# Finding the biaxial strain in the (10-10) plane that gives FeNiTe2 (P-3m1) a chosen density

We searched for the biaxial strain in the (10-10) plane that gave FeNiTe2 (P-3m1) a density of 9.29 g/cm³, within 0.02 g/cm³. The calculations used LDA in CP2K. Runs were possible only at -4.5, -3, -1.5 and 0 %.

First we tried 0 %. That gave 8.98 g/cm³.

So far the result was too low. It is known that stretching a crystal usually lowers its density. That pointed to -3 % as the next setting. The run gave 9.28 g/cm³.

This was within the tolerance. The search stopped.